The 14 films with (110) faces are searched for an ionisation energy of 9.324 eV, within 0.200 eV, by calculating one candidate at a time with r2SCAN in VASP 6.6.1. Geometries come from a prior relaxation with PBEsol.

For each candidate, the band gap from earlier calculations is as follows.

```
candidate	crystal structure	film	band gap (eV)
CsRbPt3S4(110)	Fmm2	5.5 Å	0.431
YAuPb(110)	half-Heusler	4.8 Å	0.420
PbS(110)	rock salt	12.5 Å	1.321
ZrPtGe(110)	half-Heusler	4.3 Å	0.222
NaBr(110)	rock salt	12.5 Å	4.480
In2SbAs(110)	–	9 Å, As at the surface	0.900
CdGeP2(110)	I-42d	6.1 Å	0.756
ZrO2(110)	–	7 Å, Zr at the surface	3.775
MgF2(110)	rutile	13.1 Å	6.849
InP(110)	zinc blende	6.2 Å	0.814
SiO2(110)	–	11 Å, O at the surface	4.312
Al5As2P3(110)	–	10 Å, As at the surface	1.118
CaTe(110)	–	9 Å, Ca at the surface	1.960
Zr3Sn3Se2S10(110)	–	8 Å, Se at the surface	0.998
```

Among films with (110) faces, those with a larger band gap have mostly had a higher ionisation energy in earlier results, and the choice of candidates follows this.

Starting with YAuPb(110) gives 3.835 eV.

Too low. Next is MgF2(110), whose band gap is larger at 6.849 eV, giving 9.386 eV.

The result is within the tolerance, and this crystal is the one sought.